A search among crystals of two elements for a given density

A search was undertaken among 11 crystals of two elements for a density of 4.244 g/cm³, within 0.300 g/cm³. Candidates are treated individually, with PBEsol in ABINIT.

The search can draw on the mean atomic mass, which is known for each candidate and listed below.

```
candidate,structure,mean atomic mass (u)
PtTe,NiAs type,161.3
Mg3Sb2,P-3m1,63.3
VSe2,CdI2 type,69.6
ScB2,P6/mmm,22.2
NbPd2,Immm,101.9
NiTe2,CdI2 type,104.6
GaSe,P6_3/mmc,74.3
SiC,P6_3mc,20.0
TiOs,CsCl type,119.0
CrN,CsCl type,33.0
BaH2,P6_3/mmc,46.4
```

Earlier results for crystals of two elements show that those with a higher mean atomic mass mostly have a higher density, and this guides the choice of candidates. The search started from NiTe2, for which the calculated density is 7.966 g/cm³. Because the result is too high, a candidate with a lower mean atomic mass followed, namely Mg3Sb2 with 63.3 u. The calculated value is 4.076 g/cm³. As this agrees with the target of 4.244 g/cm³, the crystal in question is the one sought, found after two runs.